## Target change in volume per atom in phosphorus-doped crystals: candidate search

Target: a change in volume per atom of -0.39 %, within 0.05 %, among 11 phosphorus-doped crystals. Candidates are calculated one at a time with PET-MAD-S 1.6+D3(BJ) in UPET 0.3.1. Earlier calculations give the following values of distance to the site's neighbours for the candidates.

```
candidate   crystal structure                                                               defect  mean distance to neighbours (Å)
W2TeS3                   P3m1                                            P-doped, cell of 24 atoms                             2.43
Mo4Se5S3                 P3m1                                            P-doped, cell of 36 atoms                             2.43
Al2CS                     R3m                                            P-doped, cell of 28 atoms                             2.33
Zn6SeS5                  P3m1                                            P-doped, cell of 48 atoms                             2.27
Sb4Te3Se3                 P-1                                            P-doped, cell of 30 atoms                             2.63
WMoTeS3                  P3m1                                            P-doped, cell of 24 atoms                             2.44
Zr2HfSe4S2               P3m1                                            P-doped, cell of 36 atoms                             2.54
GeSeS                    P3m1                                            P-doped, cell of 27 atoms                             2.38
HfS2                CdI2 type  P-doped, +1.6% biaxial strain in the (0001) plane, cell of 27 atoms                             2.52
GaInSe2                   R3m                                            P-doped, cell of 28 atoms                             2.49
GaAs              zinc blende                                            P-doped, cell of 32 atoms                             2.38
```

The choice relies on earlier results for phosphorus-doped crystals: where the distance to the site's neighbours is larger, the change in volume per atom is mostly smaller.

The first candidate is P-doped Mo4Se5S3, with a change in volume per atom of 0.14 %.

Above target. P-doped GaInSe2, whose distance to the site's neighbours is larger at 2.49 Å, gives -0.80 %.

A straight line through the last two results puts the target at a distance to the site's neighbours of about 2.46 Å. Nearest among those left: P-doped WMoTeS3 (2.44 Å), giving -0.36 %.

This meets the target. Result: P-doped WMoTeS3, -0.36 %, after three runs.